Searching crystals that contain vanadium for a target elastic constant C33

We searched 9 crystals that contain vanadium for an elastic constant C33 of 138 GPa within 20 GPa, calculating one candidate at a time with PET-OMat-S in UPET.

Each candidate's volume per atom, from earlier calculations:

| candidate | structure | volume per atom (Å³) |
|---|---|---|
| VWB4 | P-6m2 | 8.821 |
| Hf3VWC5 | R3m | 11.326 |
| Mg3V2As3 | R32 | 17.765 |
| Ta4VN5 | P-6m2 | 10.535 |
| VAlSb | P3_112 | 16.985 |
| LaEuVPO8 | I-4m2 | 14.598 |
| VW3N4 | P3m1 | 11.641 |
| Ta3VCrC5 | R3m | 10.315 |
| V6AlSiC4 | P-6m2 | 10.834 |

The choice is guided by earlier results for crystals that contain vanadium: where the volume per atom is larger, the elastic constant C33 is mostly lower.

Starting with VW3N4, the elastic constant C33 comes out as 576 GPa.

Too high. Next is Mg3V2As3, with the larger volume per atom of 17.765 Å³, giving 103 GPa.

The last two results, joined by a straight line, suggest a volume per atom of roughly 17.312 Å³. The remaining candidate nearest to it, VAlSb at 16.985 Å³, yields 256 GPa.

The search ends without a match. The results so far and the search rule put the wanted volume per atom between 16.985 Å³ and 17.765 Å³, and no untried candidate falls in that range. The closest result was that of Mg3V2As3, at 103 GPa.